At which biaxial strain in the (110) plane does the volume per atom of Co (fcc) reach 10.97 Å³, within 0.01 Å³? Calculations with MACE-MPA-0 in MACE answer this. Runs are available only at -0.5, 0, +0.5 and +1 %.

Starting at 0 %, we obtain 10.90 Å³.

Because stretching a crystal usually gives it more volume, a result that is too low points to +1 %. That run gives 11.05 Å³.

A straight line through the last two runs reaches the target near +0.47 %. The nearest available setting, +0.5 %, gives 10.98 Å³.

This lies close enough to the target of 10.97 Å³, and the search is complete after three runs.

The full sequence of runs is given below.

```
strain (%)  volume per atom (Å³)
0                          10.90
1                          11.05
0.5                        10.98
```